At which biaxial strain in the (001) plane does the longitudinal speed of sound of SiO2 (rutile) come to 11.15 km/s, within 0.04 km/s? Calculations with PBEsol in Quantum ESPRESSO 7.5 answer the question. Runs exist only at the following settings: 0, +0.8, +1.6 and +2.4 %.

The search begins at +0.8 %, which gives 11.40 km/s. The value lies above the target. A single run cannot tell the direction, so we try 0 % next and obtain 11.63 km/s. A straight line through the last two runs reaches the target at about +1.67 %. The nearest available setting is +1.6 %, which gives 11.14 km/s. The target, 11.15 km/s, is reached within the tolerance, and the search stops.